The pressure at which ScS (rock salt) reaches the wanted volume per atom

We looked for the pressure that brings the volume per atom of ScS (rock salt) to 16.732 Å³, with a tolerance of 0.050 Å³, using PBEsol in ABINIT. The runs were limited to 0, 2, 4 and 8 GPa, so no other settings were available to us.

We started at 0 GPa and got 17.033 Å³. Our current value is too high. From physics we expect that pressure lowers the volume per atom. Following that, we chose 2 GPa, and it gave 16.738 Å³. That lies within the tolerance of the target, so no more runs are needed.